Which of 14 crystals of four elements has a shear modulus of 91 GPa, within 4 GPa? The shear modulus is calculated with PBEsol in VASP, one candidate at a time.

From earlier calculations we know the formation energy of each candidate. These values are collected below.

| candidate | structure | formation energy (eV/atom) |
|---|---|---|
| ScHfNi4Si4 | Cmmm | −0.8471 |
| KLiZnTe2 | I-4m2 | −0.8234 |
| BaCaSn2O6 | Fm-3m | −2.2584 |
| Ga2InSb2P | I-4m2 | −0.1038 |
| YGa2InO6 | R3 | −2.2664 |
| Na2MoSnO6 | R-3 | −1.9247 |
| BeGeAsP | I2_12_12_1 | −0.2093 |
| Mg2HgC3N6 | C2/m | −0.3041 |
| SiGe2SnO8 | Pm | −1.9735 |
| Ag6AsPSe8 | Pm | −0.0491 |
| Al3InAs3P | Amm2 | −0.3876 |
| YSc2In2N5 | Immm | −1.1037 |
| Al6Sb3As2P | P3m1 | −0.2413 |
| Na3InCo2O6 | C2/m | −1.4396 |

In crystals of four elements, as earlier results show, the shear modulus is mostly lower where the formation energy is higher. This points to which candidate to take.

For the first candidate, KLiZnTe2, the calculation gives 11 GPa. Since the value is too low, we choose BaCaSn2O6, whose formation energy is lower, at −2.2584 eV/atom. Its result is 92 GPa. No further crystals need to be checked, since this one is within the tolerance of the target.